Question: at which pressure does the mean nearest-neighbour distance of SiH9C3Cl (P2_1/m) reach 1.2126 Å, within 0.0006 Å? Calculations with r2SCAN+D3(BJ)-ATM in the unnamed code are used to find out. We can set up runs at 0, 2, 4 and 8 GPa and at no other setting.

First run at 0 GPa: 1.2183 Å. Pressure usually brings the atoms closer together. With the value too high, that points to 4 GPa as the next setting. Result: 1.2122 Å.

That is within the tolerance of the target, so the search stops here. By interpolation, the 1.2126 Å mark falls near 3.74 GPa.